We seek a crystal among 12 crystals of space group C2/m with a maximum zone-centre phonon frequency without LO shift of 223.5 cm⁻¹, within 20.0 cm⁻¹. The maximum zone-centre phonon frequency without LO shift is computed for one candidate at a time. The calculations use MACE-MPA-0 in MACE. Below, each candidate appears with its known mean atomic mass.

| candidate | mean atomic mass (u) |
|---|---|
| Ni2Rh3 | 85.2 |
| Ti2Mo5 | 82.2 |
| Na7LiO4 | 19.3 |
| TiMo2SnS8 | 51.2 |
| Mg3Zn2Se5 | 59.9 |
| Hf2TaNbC4 | 84.9 |
| Ni8Pd3Pt | 82.0 |
| YAl4N5 | 26.7 |
| MoSiGe | 65.6 |
| AlGaCu2O4 | 36.0 |
| MgZn2Cd2Se5 | 77.5 |
| Ta4VCr2N7 | 69.8 |

We limit the rule to crystals of space group C2/m. For these, earlier results show that a higher mean atomic mass mostly means a lower maximum zone-centre phonon frequency without LO shift. The next candidate is chosen accordingly.

The search begins with Ta4VCr2N7. It gives 539.5 cm⁻¹. Too high. The next candidate needs a higher mean atomic mass. We take Hf2TaNbC4, at 84.9 u. The result is 696.3 cm⁻¹. This result of Hf2TaNbC4 runs against the guide. So the mean atomic mass is not the only thing that counts. We go on with the search. A higher mean atomic mass is needed, and Ni2Rh3 (85.2 u) is calculated next, returning 211.3 cm⁻¹. That is the crystal we wanted. The search took three runs.